The question is which of 10 crystals of space group I-42d that contain selenium has an electronic permittivity of 6.163, within 0.200. The electronic permittivity is calculated with PBEsol in the unnamed code, one candidate at a time. From earlier calculations we already know the minimum direct gap of each candidate:

| candidate | minimum direct gap (eV) |
|---|---|
| Mg2SeS | 2.824 |
| CaLa2Se4 | 1.722 |
| GeSe2 | 1.620 |
| AgBSe2 | 1.634 |
| LiAlSe2 | 2.908 |
| LiInSe2 | 1.600 |
| CuBSe2 | 1.353 |
| LiGaSe2 | 2.121 |
| ScAgSe2 | 1.901 |
| Zn2SeS | 1.621 |

Among crystals of space group I-42d that contain selenium, a larger minimum direct gap has mostly gone together with a lower electronic permittivity in earlier results, and we can use that to pick candidates.

1. For GeSe2, the first one tried, the electronic permittivity is 8.171.
2. To bring the value down, the next candidate needs a larger minimum direct gap. That is LiGaSe2, with 2.121 eV, which gives 5.999.

So this crystal is the one, found after two runs.